I looked for a crystal among 11 crystals with the hcp structure whose bulk modulus is 113 GPa to within 10 GPa, computing one at a time with PBE in CP2K. Here are the candidates with their mean nearest-neighbour distance, taken from earlier calculations:

| candidate | mean nearest-neighbour distance (Å) |
|---|---|
| Fe | 2.41 |
| Hf | 3.14 |
| Os | 2.69 |
| Y | 3.55 |
| Pd | 2.78 |
| Tc | 2.73 |
| Au | 2.91 |
| Re | 2.75 |
| Al | 2.85 |
| Sc | 3.22 |
| Ru | 2.67 |

Among crystals with the hcp structure, those with a larger mean nearest-neighbour distance have mostly had a lower bulk modulus in earlier results. That guides which candidate to try.

1. I started with Au. Its bulk modulus comes out as 144 GPa.
2. Above the target. A larger mean nearest-neighbour distance is tried with Hf (3.14 Å), which gives 107 GPa.

It matches 113 GPa, which ends the search after two runs.